## Finding the biaxial strain in the (001) plane that gives Nb2SbAsO10 (Pm) a chosen mean nearest-neighbour distance

Our task is to find the biaxial strain in the (001) plane for which the mean nearest-neighbour distance of Nb2SbAsO10 (Pm) comes to 1.8775 Å, allowing a deviation of 0.0010 Å. The calculations are done with r2SCAN in VASP. Only a fixed set of settings is available for the runs, namely 0, +1.2, +2.4 and +3.6 %.

A first run at 0 % returns 1.8643 Å. The result so far is too low. Since stretching a crystal usually moves its atoms apart, the next setting should lie on the side that corrects this, so we ran +1.2 %, which gave 1.8690 Å.

Assuming the result changes linearly through the last two runs, the target lies at about +3.4 %. Using the nearest possible setting, +3.6 %, we obtain 1.8868 Å. A straight line through the last two runs reaches the target at about +2.3 %. The nearest available setting is +2.4 %, which gives 1.8777 Å. The value is within the tolerance, which completes the search after four runs.